# Screening crystals that contain arsenic by band gap

Among 10 crystals that contain arsenic, which has a band gap of 0.5 eV? We accept a deviation of 0.1 eV. The band gap comes from revPBE calculations in VASP, one candidate at a time. The structures were relaxed beforehand with PBEsol.

The table gives the known mean atomic mass of each candidate.

```
candidate             mean atomic mass (u)
Zn3Ge2As2O2 (I4/mmm)                 58.14
Li2AuAsTe4 (P-42m)                   99.52
LiCr4AsO8 (I-4m2)                    29.85
Ga2InSb2As (P3m1)                    95.45
Sr2Zn3As2O2 (I4/mmm)                 61.47
KFe2As2 (I4/mmm)                     60.13
Al2AsP (F-43m)                       39.96
Al2AsP (Ima2)                        39.96
In2AsP (Pm)                          83.88
GaAs (zinc blende)                   72.32
```

Earlier results on crystals that contain arsenic show mean atomic mass and band gap moving in opposite directions in most cases. So a higher mean atomic mass points to a smaller band gap.

Al2AsP (F-43m) is tried first. Its band gap is 1.5 eV. That is too high. So we take a crystal with a higher mean atomic mass: In2AsP, at 83.88 u. It gives 0.2 eV. With a straight line through the last two results, we expect the target near a mean atomic mass of 73.74 u. We take GaAs (72.32 u) and get 0.5 eV. So this crystal is the one. The search took three runs.